This section determines the pressure for which ZrHfGe2O8 (Pmm2) attains a band gap of 1.12 eV, to within 0.01 eV, using PBE+D3(BJ) calculations in GPAW. For this question, the available settings are 0, 2, 4 and 8 GPa. Runs at any setting in between cannot be made.

As a starting point, a run at 8 GPa yields 1.30 eV. The search began at one of the two extreme settings, and the value obtained there was too high. This leaves only the settings on a single side as options, and 4 GPa was run next. It gave 1.18 eV. The last two runs define a straight line that crosses the target at about 2.0 GPa. Of the available settings, 2 GPa is closest, and it yields 1.12 eV. This is within the tolerance, and the search ends here after three runs.